# Determination of the biaxial strain in its plane required for a target mean nearest-neighbour distance in Ga2TeSe (single layer)

The mean nearest-neighbour distance of Ga2TeSe (single layer) was calculated with SIESTA at the PBE level for several values of the biaxial strain in its plane, until a value of 2.5582 Å was reached within 0.0005 Å. The available settings are restricted to -0.5, 0, +0.5 and +1 %.

At −0.5 %, a value of 2.5474 Å was obtained. The value obtained so far was too low. Since stretching a crystal usually moves its atoms apart, the search moved to +0.5 %, which gave 2.5545 Å. A linear estimate based on the last two results places the target near +1.02 %. The closest available setting is +1 %, at which 2.5581 Å was obtained. The target of 2.5582 Å is thus met within the tolerance, and the search was concluded after three runs.